## Biaxial strain in the (100) plane as a means of adjusting the mean nearest-neighbour distance of Ga2O3 (C2/m)

We searched for the biaxial strain in the (100) plane at which the mean nearest-neighbour distance of Ga2O3 (C2/m) equals 1.864 Å to within 0.001 Å. All runs used r2SCAN as implemented in the unnamed plane-wave code. Runs can be performed at -2.4, -1.2, 0, +1.2 and +2.4 %, and at no other setting.

The initial run at 0 % resulted in 1.862 Å.

So far the result is too low. It is known that stretching a crystal usually moves its atoms apart. The search therefore moves to +1.2 %. There the value is 1.865 Å. This lies within the tolerance of the target value. No further runs are needed.